### The search for a specified density of states near the Fermi level among crystals of space group R3m that contain lead

Among 12 crystals of space group R3m that contain lead, we seek one with a density of states near the Fermi level of 0.129 states/eV per atom (within 0.010 states/eV per atom). Candidates are calculated singly, with PBEsol in the unnamed plane-wave code, until one meets this. As a guide, the table below shows the mean atomic mass of each candidate, known beforehand.

| candidate | mean atomic mass (u) |
|---|---|
| Ge4Sn5Pb | 109.1 |
| Si3Ge4Pb | 72.7 |
| MgAu2Sn2Pb | 143.8 |
| SiSn2Pb | 118.2 |
| Ge5Pb3 | 123.1 |
| Ge9Pb | 86.1 |
| InAu2Sn2Pb | 158.9 |
| LiAu2Sn2Pb | 140.9 |
| Si7Pb | 50.5 |
| Si7Pb3 | 81.8 |
| ZnAu2Sn2Pb | 150.7 |
| Li4Ag2PbBi | 82.5 |

The choice is guided by earlier results for crystals of space group R3m that contain lead, in which those with a higher mean atomic mass mostly have a higher density of states near the Fermi level as well. We start with Si7Pb3. Its density of states near the Fermi level is 0.101 states/eV per atom. Since the value falls short of the target, the next candidate should have a higher mean atomic mass. This is Ge9Pb, at 86.1 u, which yields 0.090 states/eV per atom. With Ge9Pb the value moved in the wrong direction, which shows that mean atomic mass does not decide everything. The search continues. As the result lies below the target, the next choice is SiSn2Pb, with a higher mean atomic mass of 118.2 u. It gives 0.126 states/eV per atom. This is the crystal that was sought, so the search stops after three runs.